# Looking among crystals of three elements for one with a given density

Here the task is to pick, out of 11 crystals of three elements, one whose density is 5.061 g/cm³, within 0.100 g/cm³. Each candidate is run separately with revPBE in the unnamed code. For all candidates, the mean atomic mass is known beforehand:

```
candidate,mean atomic mass (u)
PbZrO3 (cubic perovskite),69
SrCo2P2 (I4/mmm),53
CsSe2N (R-3m),76
TaSbSe (P4/mmm),127
SrVO3 (cubic perovskite),37
CaSi2Sb2 (P-3m1),68
Hf3TiN4 (P-6m2),80
Zr3TiN4 (P4/mmm),47
LuTiO (P4/nmm),80
EuCd2P2 (P-3m1),88
Li2RuN2 (P-3m1),29
```

Going by earlier results for crystals of three elements, those with a higher mean atomic mass mostly have a higher density. This guides which one to try.

1. A first run on CaSi2Sb2 yields 4.370 g/cm³.
2. That is too low, so a crystal with a higher mean atomic mass comes next: CsSe2N, whose mean atomic mass is 76 u. It gives 5.013 g/cm³.

With 5.013 g/cm³, CsSe2N is within range of 5.061 g/cm³. In total it took two runs.